The transverse strain of W3Mo2 (Fmmm) should reach 0.24 %, within 0.04 %. The strain along [001] under uniaxial stress needed for this is found by EAM calculations in LAMMPS. Runs can be made at -1.5, -0.75, +0.75 and +1.5 % and at no other settings.

The first run, at +1.5 %, gives -0.43 %. The value so far is too low. Since a crystal that is stretched in one direction usually shrinks across it, the next setting is +0.75 %, which gives -0.22 %. A straight line through the last two runs reaches the target at about -0.89 %. The nearest available setting, -0.75 %, gives 0.23 %. The result meets the target of 0.24 % within tolerance, so the search stops here, after three runs.